Here the question is which of 10 point defects in crystals that contain nitrogen reaches a change in volume per atom of 3.820 % within 0.200 %, answered by calculating one candidate at a time with PBEsol in VASP.

Listed below is the distance to the site's neighbours for each candidate, as known from earlier calculations.

```
candidate	crystal structure	defect	mean distance to neighbours (Å)
GaAl3N4	P3m1	In-doped, cell of 32 atoms	2.08
LaTiNO2	I2_12_12_1	Y-doped, cell of 30 atoms	2.35
Ga4AsN3	P-43m	Si-doped, cell of 32 atoms	1.92
Ti3Nb2CN4	C2/m	11.1% Hf	2.19
AlGaAsN	R3m	Sn-doped, cell of 28 atoms	2.57
Y2Sc3Al2N7	R3m	14.3% Si	2.83
Mg2SiSnN4	I-4	10% In, +3% biaxial strain in the (001) plane	2.24
Nb4CN3	Cmmm	8.33% B	2.22
Hf8N5	P-4m2	P-doped, cell of 26 atoms	2.39
Si3Ge3N8	C2	O-doped, cell of 28 atoms	1.93
```

Among point defects in crystals that contain nitrogen, a larger distance to the site's neighbours has mostly gone with a larger change in volume per atom in earlier results, and the choice of candidates follows this trend. To begin, Ti3Nb2CN4 with 11.1% Hf is taken, giving a change in volume per atom of 1.434 %. Since the value falls short, a candidate with a larger distance to the site's neighbours comes next. That is P-doped Hf8N5 (2.39 Å), which gives 3.824 %. This crystal is therefore the one sought, and the search ends here.